## Target mean nearest-neighbour distance for Ba2ZrTiO6 (P4mm): search over strain along [100] under uniaxial stress

For Ba2ZrTiO6 (P4mm), the strain along [100] under uniaxial stress is varied until the mean nearest-neighbour distance comes to 2.117 Å within 0.001 Å. Runs use the unnamed code with LDA. Only the settings -2, -1, 0, +1 and +2 % are available for runs.

The search starts at 0 % with a result of 2.114 Å. The current value is too low. Since stretching a crystal usually moves its atoms apart, the next run uses +1 %, which gives 2.117 Å. This meets the target 2.117 Å within the tolerance. The search ends here, after two runs.